For Ga2O3 (C2/m), we search for the biaxial strain in the (001) plane that brings the volume per atom to 10.807 Å³ within 0.020 Å³. Each run is a MACE-MPA-0 calculation in MACE. Keep in mind that calculations can be run only at -1.6, -0.8, 0, +0.8 and +1.6 %, so the answer has to be one of these settings.

At 0 %, the first calculation gives 10.929 Å³. The result so far is too high, and stretching a crystal usually gives it more volume. On that basis the search continues with −0.8 %, which returns 10.807 Å³. That is within tolerance: −0.8 % gives 10.807 Å³, against a target of 10.807 Å³.